Identifying a crystal with a specified longitudinal speed of sound among crystals of space group R-3m that contain tellurium

The task is to identify, among 12 crystals of space group R-3m that contain tellurium, one with a longitudinal speed of sound of 3.50 km/s within 0.08 km/s. Calculations with PET-OMAD-S in UPET are carried out for one candidate at a time. For each candidate, the volume per atom has been determined in earlier calculations. These values are as follows.

| candidate | volume per atom (Å³) |
|---|---|
| Ge2TeS | 22.30 |
| TlBiTe2 | 33.57 |
| Pb8TeSeS6 | 26.95 |
| NaSbTe2 | 31.11 |
| Bi3Sb2Te5 | 31.07 |
| Zn7Te6Se | 22.01 |
| LiSbTe2 | 27.31 |
| Cd4TeS3 | 21.39 |
| Ge4TeS3 | 20.62 |
| RbLuTe2 | 35.20 |
| CsYTe2 | 37.70 |
| Bi4Te3 | 33.57 |

Earlier results for crystals of space group R-3m that contain tellurium show that those with a larger volume per atom mostly have a lower longitudinal speed of sound, and this guides the choice of candidates.

The first candidate is TlBiTe2, whose longitudinal speed of sound comes out as 2.58 km/s. The last result is too low, so a crystal with a smaller volume per atom was taken next: LiSbTe2, with a volume per atom of 27.31 Å³. It gave 3.20 km/s. The last two results, taken on a straight line, point to a volume per atom of approximately 24.28 Å³. This is best matched among the remaining crystals by Ge2TeS, with 22.30 Å³. The result was 4.54 km/s. Joining the last two results by a straight line gives a volume per atom of about 26.19 Å³ for the target. Among those left, Pb8TeSeS6 (26.95 Å³) is nearest, and its result was 3.27 km/s. The search has concluded without a match. On the basis of the results so far and the rule that guided the search, the wanted crystal should have a volume per atom between 22.30 Å³ and 26.95 Å³, but none of the untried candidates falls in that interval. The closest result was that of Pb8TeSeS6, at 3.27 km/s.